For GaAs (zinc blende), we search for the thickness of a film with (110) faces that gives a mean nearest-neighbour distance of 2.4557 Å within 0.0010 Å. The calculations use PBEsol in GPAW. The available settings are 4, 10, 16 and 22 Å, and no others.

The search begins at 16 Å, where the result is 2.4534 Å.

Since the result is too low and one run does not fix the direction, a second run follows at 10 Å. It gives 2.4502 Å.

This moves away from the target, so the next run lies on the other side, at 22 Å. It gives 2.4558 Å.

With this value inside the tolerance, no further run is needed.

The table below lists every run described above in the order in which it was made.

| thickness (Å) | mean nearest-neighbour distance (Å) |
|---|---|
| 16 | 2.4534 |
| 10 | 2.4502 |
| 22 | 2.4558 |